For Pb2SeS (P4/mmm), runs with r2SCAN in GPAW were used to locate the biaxial strain in the (001) plane that gives a volume per atom of 28.375 Å³ ± 0.070 Å³. Results exist for the settings -1.5, -0.75, 0, +0.75 and +1.5 % only. Intermediate settings were not computed.

A first calculation at 0 % gives 27.996 Å³. As stretching a crystal usually gives it more volume, and the value obtained so far was too low, the search continued with +1.5 %. The result was 28.740 Å³.

A straight line through the last two runs reaches the target at about +0.76 %. The nearest available setting is +0.75 %, which gives 28.367 Å³. This is within the tolerance, and the search ends here.

The table below summarises the runs described above, listed in the sequence in which they were made.

| strain (%) | volume per atom (Å³) |
|---|---|
| 0 | 27.996 |
| 1.5 | 28.740 |
| 0.75 | 28.367 |